The aim is to find the share of Ga replaced by Sc at which Ga3PO7 (R3m) has a formation energy of −3.492 eV/atom, within 0.060 eV/atom. Method: LDA in VASP 6.6.1. The available settings are 0, 33.3, 66.7 and 100 %, and no others can be run.

At 33.3 % the result is −2.756 eV/atom. The value is above the target. With one run the direction is unknown, so a second run follows at 0 %. It gives −2.374 eV/atom. A straight line through the two latest runs points to about 97 %. The run at 100 %, closest to it, gives −3.516 eV/atom. The result lies within the tolerance, so no further run is needed.